AlGa5N6 (P3m1): finding the strain along [11-20] under uniaxial stress that gives the wanted volume per atom

The task: find the strain along [11-20] under uniaxial stress at which AlGa5N6 (P3m1) has a volume per atom of 11.454 Å³, within 0.006 Å³. We use MACE-MPA-0 in MACE for each run. Only a fixed set of settings can be run: -1, -0.5, 0, +0.5 and +1 %.

First run: at 0 %, we get 11.520 Å³.

With the value too high, we look to what we know: stretching a crystal usually gives it more volume. This points to -1 %, which gives 11.454 Å³. At -1 %, the value is 11.454 Å³. That meets the target of 11.454 Å³. It took two runs.